Searching crystals that contain hafnium for a wanted formation energy

Among 15 crystals that contain hafnium, I'm looking for one whose formation energy comes to -2.592 eV/atom, within 0.100 eV/atom. Method: MACE-MPA-0 in MACE, one candidate per run. Here is the known mean atomic mass for every candidate:

| candidate | structure | mean atomic mass (u) |
|---|---|---|
| HfV2SiC2 | P3m1 | 55.4 |
| Zr3Hf4TiO4 | Cm | 91.6 |
| Sr2HfTaO6 | C2/m | 63.1 |
| Hf4SiGeSn2O16 | P-4m2 | 54.5 |
| NaLaZrHfO6 | Cm | 52.8 |
| HfWN | P3m1 | 125.4 |
| HfSiO4 | P2_1/c | 45.1 |
| NaHf2AlO6 | P4/mmm | 50.3 |
| Hf2GeN4 | P2_1/m | 69.4 |
| Hf2S | P6_3/mmc | 129.7 |
| HfTiO4 | Pmn2_1 | 48.4 |
| Hf3AlN | Cmcm | 115.3 |
| HfTi2Pb3O9 | P-3m1 | 69.3 |
| Mg4HfSnO8 | C2/m | 37.3 |
| Hf3Ta5N8 | Amm2 | 97.0 |

Earlier results for crystals that contain hafnium show that those with a higher mean atomic mass mostly have a higher formation energy as well. That guides which candidate to try. The first run is for Hf4SiGeSn2O16: -2.765 eV/atom. The result is below the target, so the next candidate should have a higher mean atomic mass. Sr2HfTaO6 has 63.1 u and comes out at -3.267 eV/atom. With Sr2HfTaO6, the result moved off target despite its mean atomic mass. The search goes on. Since the value is below the target, the next choice is Zr3Hf4TiO4, whose mean atomic mass is higher at 91.6 u. The result is -1.787 eV/atom. A straight line through the last two results puts the target at a mean atomic mass of about 76.1 u. Among the remaining candidates, Hf2GeN4 comes nearest, at 69.4 u. It gives -1.055 eV/atom. Against the rule of thumb, Hf2GeN4 moved away from the target. Mean atomic mass is a guide, not the whole story. Since the result is too high, HfTi2Pb3O9 is taken next, with its lower mean atomic mass of 69.3 u. It gives -2.528 eV/atom. This crystal fits the target of -2.592 eV/atom. The search ends here.